Adjustment of strain along [11-20] under uniaxial stress toward a set minimum direct gap for BN (wurtzite)

The target was a minimum direct gap of 8.279 eV for BN (wurtzite), within 0.009 eV, reached by varying the strain along [11-20] under uniaxial stress. The calculations used PBE+D3(BJ) in Quantum ESPRESSO 7.5. The geometries came from an earlier relaxation with PBEsol. Runs were possible only at -3, -2, -1 and 0 %.

At 0 %, the first run gave 8.306 eV. The search opened at an extreme setting. The value there exceeded the target, so the next run moved inward to −2 %, which yielded 8.166 eV. With the target between the values at −2 % and 0 %, the next setting was −1 %. It returned 8.284 eV. That met the target of 8.279 eV within the tolerance, which closed the search.